For B6PN5 (R3), the mean nearest-neighbour distance depends on the biaxial strain in the (0001) plane. The aim is a mean nearest-neighbour distance of 1.6114 Å, within 0.0020 Å. We calculate it with PBEsol in Quantum ESPRESSO. Only the settings -3.6, -2.4, -1.2 and 0 % can be computed. Values between them are not available.

A first calculation at -1.2 % yields 1.5954 Å.

The current value is too low. We recall that stretching a crystal usually moves its atoms apart. This points to 0 % as the next setting, and the calculation gives 1.6103 Å. That value falls within the tolerance, and the search stops here.